## Finding the pressure that gives ScGaCu2O4 (P-3m1) a desired band gap

The question here is at which pressure the band gap of ScGaCu2O4 (P-3m1) reaches 1.24 eV, within 0.02 eV. Calculations with PBEsol in VASP 6.6.1 are used to answer it. Calculations are available only at the following settings: 0, 3, 6 and 12 GPa.

We begin at 0 GPa and obtain 1.05 eV. The opening run was placed at the edge of the range of settings. Its result fell short of the target, which leaves only the settings on one side to explore. Moving to 3 GPa gives 1.14 eV.

From a linear estimate based on the last two runs, the target should be reached near 6.3 GPa. The closest setting we can use is 6 GPa, and it yields 1.23 eV. This is close enough to 1.24 eV to end the search, which took three runs in total.

Each run mentioned above appears in the table that follows, listed in the sequence in which it was made.

| pressure (GPa) | band gap (eV) |
|---|---|
| 0 | 1.05 |
| 3 | 1.14 |
| 6 | 1.23 |